A crystal with a target maximum zone-centre phonon frequency without LO shift among crystals with the wurtzite structure

Among 12 crystals with the wurtzite structure, the aim is one with a maximum zone-centre phonon frequency without LO shift of 511.65 cm⁻¹, within 20.00 cm⁻¹. Candidates are calculated one after another with PBEsol in VASP. The bulk modulus for each candidate, from earlier calculations:

| candidate | bulk modulus (GPa) |
|---|---|
| GaN | 188.5 |
| LiCl | 26.1 |
| BeTe | 60.1 |
| CdO | 102.8 |
| SiSn | 61.7 |
| HgTe | 41.5 |
| AgH | 95.0 |
| AgCl | 38.8 |
| CuO | 150.5 |
| MgTe | 36.5 |
| AlAs | 72.3 |
| HgSe | 50.9 |

Earlier results for crystals with the wurtzite structure point to a rule that holds for most of them: a higher bulk modulus goes with a higher maximum zone-centre phonon frequency without LO shift. The candidates were picked on that basis. For GaN, the first candidate, the result is 677.11 cm⁻¹. Too high. I moved to a lower bulk modulus with CdO (102.8 GPa), which gives 435.84 cm⁻¹. Too low. I moved to a higher bulk modulus with CuO (150.5 GPa), which gives 513.16 cm⁻¹. So this crystal is the one that was wanted, and no further candidates need to be checked.